**Finding the biaxial strain in the (0001) plane that gives GaInSb2 (P3m1) a target in-plane stress**

At which biaxial strain in the (0001) plane does the in-plane stress of GaInSb2 (P3m1) come to 1.75 GPa, within 0.20 GPa? Calculations with PBEsol in GPAW 26.7.0 answer this. Results are available for -2, -1, +1 and +2 %, and nowhere in between.

A first calculation at +1 % yields 0.96 GPa. The value so far is too low. Since more stretching needs more tensile stress, the next run uses +2 %, which gives 1.80 GPa.

That result is close enough to 1.75 GPa, and the search stops after two runs. For exactly 1.75 GPa, interpolation between the runs gives a setting of about +1.94 %.